Using PBE in GPAW, we calculate the work function of 12 films with (110) faces that contain tin one by one until a value of 3.75 eV, within 0.03 eV, is found.

Earlier calculations provide the mean nearest-neighbour distance for every candidate. These values are collected below.

| candidate | crystal structure | film | mean nearest-neighbour distance (Å) |
|---|---|---|---|
| AlCuSn(110) | – | 8 Å, Sn at the surface | 2.5096 |
| Li2AgSn(110) | F-43m | 4.7 Å | 2.7360 |
| GaCo2Sn(110) | P4/mmm | 4.3 Å | 2.5515 |
| Sn(110) | I4_1/amd | 10.5 Å | 3.0008 |
| Li2Lu3AuSn3(110) | – | 7 Å, Li at the surface | 2.7907 |
| TiSnTe4(110) | Imma | 5.7 Å | 2.7194 |
| Lu3AuHg2Sn3(110) | – | 7 Å, Hg at the surface | 2.9015 |
| VCo2Sn(110) | Heusler | 6.4 Å | 2.5093 |
| LuAuSn(110) | – | 7 Å, Au at the surface | 2.8694 |
| MnNi2Sn(110) | Heusler | 8.6 Å | 2.5418 |
| W2Si2GeSn(110) | – | 9 Å, Sn at the surface | 2.6139 |
| CuSn4(110) | Ccce | 5.6 Å | 2.7172 |

The choice of the next candidate follows a tendency seen in earlier results for films with (110) faces that contain tin, where a larger mean nearest-neighbour distance mostly goes with a smaller work function. A first calculation for MnNi2Sn(110) yields 4.40 eV. The value exceeds the target, so we turn to a larger mean nearest-neighbour distance and calculate Li2Lu3AuSn3(110) (2.7907 Å), which yields 3.04 eV. A straight line through the last two results puts the target at a mean nearest-neighbour distance of about 2.6608 Å. Of the crystals left, W2Si2GeSn(110) comes nearest, with 2.6139 Å, and gives 4.40 eV. From the last two results, a linear estimate suggests a mean nearest-neighbour distance of about 2.6984 Å. We therefore calculate CuSn4(110), whose mean nearest-neighbour distance of 2.7172 Å is the closest left, and obtain 4.26 eV. Since the result is too high, the next candidate should have a larger mean nearest-neighbour distance. We choose Li2AgSn(110), with 2.7360 Å, and obtain 3.76 eV. This crystal is therefore the one that was sought, and the search ends after five runs.